The aim is to identify, among 14 crystals that contain copper, one with a formation energy of −0.421 eV/atom within 0.050 eV/atom, and to this end the candidates are calculated one at a time with PBE in VASP.

The mean nearest-neighbour distance of each candidate, known from earlier calculations, is listed in the following table.

| candidate | mean nearest-neighbour distance (Å) |
|---|---|
| CoCuSn2 (P-6m2) | 2.572 |
| GaInCuAgO4 (P3m1) | 2.014 |
| TaCu2Ru (P4/mmm) | 2.616 |
| BaSrCuO3 (Imm2) | 2.182 |
| LiCu2 (I4/mmm) | 2.524 |
| CrCuAsCl (R3m) | 2.385 |
| GaInCu2O5 (P6_3/mmc) | 1.989 |
| Y2Ga8Cu (P4/mmm) | 2.792 |
| InCuSn2 (P-6m2) | 2.786 |
| Cu2AgAu2PdSn2 (Pm) | 2.756 |
| RbTaCuN2 (P-4m2) | 2.275 |
| Cu2ZnSnS4 (I-4) | 2.345 |
| In2CuO4 (spinel) | 2.098 |
| CuAg5Sn2 (Pmm2) | 2.919 |

Previous results for crystals that contain copper suggest a common trend: where the mean nearest-neighbour distance is larger, the formation energy is mostly higher as well, and the search draws on this.

1. Starting with In2CuO4, the calculation gives a formation energy of −1.141 eV/atom.
2. The result is too low, so a candidate with a larger mean nearest-neighbour distance is needed, and LiCu2, at 2.524 Å, gives 0.004 eV/atom.
3. A linear estimate based on the last two results suggests a mean nearest-neighbour distance of about 2.366 Å. Of the remaining crystals, CrCuAsCl (2.385 Å) lies nearest to this, and its result is −0.069 eV/atom.
4. Since this is too high, a crystal with a smaller mean nearest-neighbour distance is taken next: BaSrCuO3, with a mean nearest-neighbour distance of 2.182 Å, which gives −1.991 eV/atom.
5. A straight line through the last two results puts the target at a mean nearest-neighbour distance of about 2.348 Å. Among the remaining candidates, Cu2ZnSnS4 comes nearest, with 2.345 Å, and it gives −0.459 eV/atom.

This is accordingly the crystal that the search set out to find.